We have 10 crystals that contain tungsten. We want one whose density of states near the Fermi level is 0.31 states/eV per atom, give or take 0.02 states/eV per atom. Candidates are calculated one by one with PBE in FLEUR. The structures were relaxed beforehand with PBEsol.

The table below gives the known mean atomic mass of each candidate.

| candidate | structure | mean atomic mass (u) |
|---|---|---|
| TiW4 | Fmmm | 156.65 |
| WMo3 | P4/mmm | 117.92 |
| TiWC2 | R-3m | 63.93 |
| CoWSi4 | P4/mmm | 59.19 |
| TiTaW2 | Cmm2 | 149.12 |
| NbWAsP3 | Cm | 74.10 |
| WB2 | R-3m | 68.49 |
| HfWC2 | P-3m1 | 96.59 |
| NbW2Mo | P4mm | 139.13 |
| W5Mo3 | R32 | 150.88 |

In crystals that contain tungsten, mean atomic mass and density of states near the Fermi level mostly move together. Those with a higher mean atomic mass tend to have a higher density of states near the Fermi level. We choose with this in mind.

1. The first candidate is NbWAsP3. Its density of states near the Fermi level comes out at 0.40 states/eV per atom.
2. That is too high. So we pick a crystal with a lower mean atomic mass: CoWSi4, whose mean atomic mass is 59.19 u. It gives 0.28 states/eV per atom.
3. A straight line through the last two results puts the target at a mean atomic mass of about 62.92 u. Of the candidates left, TiWC2 comes nearest, at 63.93 u, and it gave 0.31 states/eV per atom.

That matches 0.31 states/eV per atom. The search ends after three runs.